Calculations with PET-OMat-S in UPET are used to determine the biaxial strain in the (10-10) plane at which NbMo2N3 (P-6m2) reaches a mean nearest-neighbour distance of 2.1917 Å, allowing a deviation of 0.0008 Å. Calculations are available only at -1, -0.5, 0, +0.5 and +1 %, so the answer can be given only in terms of these settings.

The first run, at 0 %, gives 2.1883 Å.

It is established that stretching a crystal usually moves its atoms apart. As the value found up to this point is too low, the search continued at +1 %, where the calculation gave 2.1948 Å.

From a straight line through the last two results, the target should be reached at about +0.52 %, and the run at the nearest available setting, +0.5 %, yields 2.1916 Å.

The result is thus within the tolerance, which concludes the search after three runs.